Screening crystals that contain ruthenium for a wanted density

The question for this entry: which of 12 crystals that contain ruthenium has a density of 12.91 g/cm³, within 0.20 g/cm³? We calculate the density with PET-MAD-S 1.6 in UPET 0.3.1, one candidate at a time.

The table below lists the mean atomic mass of each candidate, which is already known.

| candidate | mean atomic mass (u) |
|---|---|
| CuRuWMo (Pmm2) | 111.1 |
| TiRuC (P-62m) | 53.6 |
| YHfRu2 (P4/mmm) | 117.4 |
| RuWMo2 (Heusler) | 119.2 |
| Ru2SiGe (P2_1) | 75.7 |
| NiCuRu (I4mm) | 74.4 |
| TiAlAgRu (I-4m2) | 70.9 |
| Ti3Ru (Cmcm) | 61.2 |
| Ru2Sn3 (P-4c2) | 111.7 |
| RuWGe2 (Heusler) | 107.5 |
| Cu2RuMo (P4/mmm) | 81.0 |
| VRu (CsCl type) | 76.0 |

A useful guide for crystals that contain ruthenium: in earlier results, a higher mean atomic mass mostly came with a higher density. We choose candidates with this in mind.

The first candidate is Ti3Ru. Its density comes out as 6.47 g/cm³. Below target, so we go to YHfRu2, whose mean atomic mass is higher at 117.4 u. Result: 10.63 g/cm³. Since we fell short, we look for a higher mean atomic mass. RuWMo2, at 119.2 u, gives 12.95 g/cm³. That is close enough to 12.91 g/cm³, and this crystal is the one we were after.